Picking a candidate from sheets that contain gallium by interlayer binding energy

Which of these 8 sheets that contain gallium has an interlayer binding energy of 0.17 J/m², to within 0.01 J/m²? We find out by calculating candidates one after another with MACE-MPA-0+D3(BJ) in MACE.

From earlier calculations, the candidates have the following values of layer spacing:

| candidate | form | layer spacing (Å) |
|---|---|---|
| GaTe | parallel, Te over Te | 9.099 |
| GaInSe2 | turned 180°, Se over Se | 9.224 |
| GaInS2 | turned 180°, S over In | 8.052 |
| Ga2SeS | turned 180°, S over Ga | 8.079 |
| GaSe | turned 180°, Se over Ga | 8.135 |
| GaInTeSe | parallel, Se over a hollow | 8.546 |
| Ga2TeSe | parallel, Te over Ga | 8.091 |
| GaInSeS | parallel, Se over S | 8.625 |

Within sheets that contain gallium, the interlayer binding energy is mostly lower when the layer spacing is larger, based on earlier results. We lean on that here. Starting with GaInTeSe, we get an interlayer binding energy of 0.36 J/m². The result is above target, so a larger layer spacing is called for. GaInSe2 has 9.224 Å and comes out at 0.16 J/m². This crystal fits the requirement, which wraps up the search after two runs.